The aim is to find, among 13 crystals that contain titanium, one with a Young's modulus of 336.34 GPa (tolerance 9.00 GPa). Each candidate is calculated in turn with PET-OMat-S in UPET. The table lists the mean nearest-neighbour distance for each candidate, from previous calculations.

| candidate | structure | mean nearest-neighbour distance (Å) |
|---|---|---|
| ZrTiSi | P-62m | 2.67 |
| Y2Zr3Hf2Ti | Fmm2 | 3.12 |
| HfTi7Si8 | Pm | 2.50 |
| TiMo8 | I4/mmm | 2.72 |
| TiNi4Mo | F-43m | 2.49 |
| TiAl4Mo | P2/m | 2.67 |
| Ti2CoCu | P4/nmm | 2.55 |
| ZrHfTi2N2 | Cmmm | 2.15 |
| Sc2TiRu3 | P-3m1 | 2.70 |
| Zr2TiN3 | P2/m | 2.21 |
| TiCo6Si3Ge3 | P6mm | 2.38 |
| TiAlPdAs | Pmn2_1 | 2.55 |
| Ti4TaN5 | P-6m2 | 2.16 |

The choice is guided by earlier results for crystals that contain titanium, where a larger mean nearest-neighbour distance mostly came with a lower Young's modulus.

The calculated Young's modulus of HfTi7Si8, the first candidate, is 227.67 GPa.

The result is too low. Ti4TaN5, whose mean nearest-neighbour distance is 2.16 Å and so smaller, gives 433.76 GPa.

A linear estimate through the last two runs gives about 2.32 Å in mean nearest-neighbour distance. The closest candidate not yet run is TiCo6Si3Ge3, at 2.38 Å. It gives 275.08 GPa.

A straight line through the last two results puts the target at a mean nearest-neighbour distance of about 2.30 Å. The closest remaining candidate is Zr2TiN3 (2.21 Å), which gives 336.26 GPa.

This crystal meets the target within the tolerance. Total: four runs.